## Tuning the volume per atom of Mg2Zn3CdO6 (Cm) by share of Zn replaced by Cu

This search looks for the share of Zn replaced by Cu giving Mg2Zn3CdO6 (Cm) a volume per atom of 12.6 Å³, with a tolerance of 0.1 Å³. Each run is a PBE calculation in VASP. Only 0, 33.3, 66.7 and 100 % are on offer as run settings.

A first calculation at 66.7 % comes out at 12.8 Å³. The value is above the target. With only one point the direction is unknown, so we try 33.3 %, which gives 12.9 Å³. That step made things worse, and the next run goes the other way, to 100 %. Result: 12.6 Å³. This meets the target of 12.6 Å³ to within the tolerance, and the search ends.

Table of runs below, listed in the order they were carried out.

```
share replaced (%)  volume per atom (Å³)
66.7                                12.8
33.3                                12.9
100                                 12.6
```